The task is to find the share of Hf replaced by Zr that brings the volume per atom of HfC (rock salt) to 12.863 Å³. A deviation of up to 0.030 Å³ is accepted. We use SevenNet-l3i5 in SevenNet. Only the settings 0, 25, 50, 75 and 100 % are available for runs.

The search begins at 75 %, with a result of 13.026 Å³.

The value is too high. A single run gives no direction, so we try 50 %. The result is 12.875 Å³. This is close enough to the target of 12.863 Å³. The search stops here.